To find the pressure that gives InSb (zinc blende) a density of 6.021 g/cm³ (within 0.020 g/cm³), we ran a series of PBEsol calculations in VASP. Only the settings 0, 1, 2 and 3 GPa can be used here, so any value in between has to be judged from these runs.

The first run, at 0 GPa, gives 5.662 g/cm³.

The current value is too low, and pressure raises the density. This points to 1 GPa as the next setting. The run gives 5.791 g/cm³.

A straight line through the last two runs reaches the target at about 2.8 GPa. The nearest available setting is 3 GPa, which gives 6.016 g/cm³.

That result is close enough to the target, and the search ends.

Below is the complete list of runs, kept in the order in which they were done.

| pressure (GPa) | density (g/cm³) |
|---|---|
| 0 | 5.662 |
| 1 | 5.791 |
| 3 | 6.016 |